The question addressed here is which biaxial strain in the (0001) plane gives Ru6SiGe2 (P-6) a volume per atom of 13.873 Å³, with a tolerance of 0.010 Å³. The answer is obtained from PET-OMAD-S calculations in UPET. Calculations are available only at the following settings: -1, -0.5, 0, +0.5 and +1 %.

An initial calculation at +0.5 % yields 13.819 Å³. The present value is too low. As stretching a crystal usually gives it more volume, the appropriate next setting is +1 %. The calculation at this setting gives 13.880 Å³. The deviation from 13.873 Å³ is within the tolerance. The search is therefore complete after two runs.